Calculations with Tersoff, run in LAMMPS 22 Jul 2025, are used to find the biaxial strain in the (001) plane at which Si2Ge (C2/m) has a density of 3.291 g/cm³ to within 0.010 g/cm³. The available settings are limited to -3, -1.5, 0, +1.5 and +3 %.

The search starts at -1.5 %, which gives 3.485 g/cm³. Current value: too high. As stretching a crystal usually lowers its density, the search turns to +1.5 %, which returns 3.356 g/cm³.

By a linear estimate the target lies at about +3.0 %. The nearest setting is +3 %, and it returns 3.295 g/cm³. That is close enough to 3.291 g/cm³, and the search finishes here.